### Finding the right density of states near the Fermi level among crystals of space group Cmmm that contain ruthenium

This search goes through 10 crystals of space group Cmmm that contain ruthenium looking for a density of states near the Fermi level of 1.0 states/eV per atom (tolerance 0.1 states/eV per atom). Each candidate is calculated on its own, using r2SCAN in VASP 6.6.1. All geometries had been relaxed with PBE before this step. The mean atomic mass of each candidate is already known:

| candidate | mean atomic mass (u) |
|---|---|
| Al2CoCuRu2 | 63.10 |
| RuWO4 | 58.15 |
| MnRuO4 | 36.67 |
| Fe5Pt2Ru | 96.31 |
| CoRu | 80.00 |
| NiPtRu2 | 113.98 |
| FeRu | 78.46 |
| TaRuO4 | 57.67 |
| NbRuO4 | 43.00 |
| VRuO4 | 36.00 |

The choice is guided by earlier results for crystals of space group Cmmm that contain ruthenium, where a higher mean atomic mass mostly came with a higher density of states near the Fermi level.

The first run is NbRuO4, giving 0.4 states/eV per atom. That falls short. Trying a higher mean atomic mass with CoRu (80.00 u) gives 1.0 states/eV per atom. That settles it: this is the crystal we were looking for.